Among 11 crystals of three elements, we look for a density of 3.978 g/cm³ within 0.300 g/cm³, calculating one candidate after another with PET-OMat-S in UPET 0.3.1.

The following table gives the known mean atomic mass for all candidates.

```
candidate     structure  mean atomic mass (u)
Rb2SnF6           P-3m1                    45
CoNi4Si10          Immm                    38
Cd3Hg2Te5           R3m                   138
Nb2Cr2C3         I4/mmm                    47
NbTeO            Pmn2_1                    79
HfTaSi2          P4/mmm                   104
NaLiS      half-Heusler                    21
CoNiRu2            P2/m                    80
Ni2CuIr3           P3m1                   126
HfTi6N7          I4/mmm                    40
Cr3CuN            Pm-3m                    47
```

In earlier results for crystals of three elements, the mean atomic mass and the density mostly rose together, with a higher mean atomic mass matching a higher density. This informs which candidate comes next. First, Cd3Hg2Te5: the result is 6.240 g/cm³. The result exceeds the target. We move to a lower mean atomic mass and take HfTaSi2 (104 u), which yields 9.574 g/cm³. Contrary to the rule of thumb, the result for HfTaSi2 is further from the target. So the mean atomic mass does not fully determine the outcome. The search goes on. To bring the value down, the next candidate has a lower mean atomic mass. This is Rb2SnF6 at 45 u, giving 4.080 g/cm³. With this, the crystal that was looked for is found.